## Screening films with (001) faces for ionisation energy

Calculations with PBE in the unnamed code, carried out for one candidate at a time, are used to find which of 9 films with (001) faces has an ionisation energy of 6.4 eV within 0.1 eV.

From earlier calculations, the candidates have the following values of band gap.

<table>
<tr><th>candidate</th><th>crystal structure</th><th>film</th><th>band gap (eV)</th></tr>
<tr><td>CaBr2(001)</td><td>rutile</td><td>11.0 Å</td><td>4.203</td></tr>
<tr><td>Mg2ZnO3(001)</td><td>Immm</td><td>18.2 Å</td><td>1.491</td></tr>
<tr><td>MgTe(001)</td><td>rock salt</td><td>17.9 Å</td><td>0.574</td></tr>
<tr><td>TiO2(001)</td><td>I4_1/amd</td><td>14.6 Å</td><td>1.440</td></tr>
<tr><td>Pb3Se2S(001)</td><td>Immm</td><td>19.6 Å</td><td>0.321</td></tr>
<tr><td>MgSiO3(001)</td><td>C2/m</td><td>5.6 Å</td><td>2.784</td></tr>
<tr><td>CO2(001)</td><td>P4_12_12</td><td>9.9 Å</td><td>5.568</td></tr>
<tr><td>ZnSnO3(001)</td><td>C2/m</td><td>15.3 Å</td><td>1.660</td></tr>
<tr><td>YSc2N3(001)</td><td>Cmcm</td><td>7.0 Å</td><td>0.491</td></tr>
</table>

For films with (001) faces, previous results show a higher ionisation energy in most cases where the band gap is larger. This relation directs the search.

For the first candidate, YSc2N3(001), the calculation gives 3.3 eV.

As the result falls short of the target, the next candidate has a larger band gap. This is CaBr2(001), at 4.203 eV, which gives 6.4 eV.

This crystal thus meets the target of 6.4 eV within the tolerance and ends the search after two runs.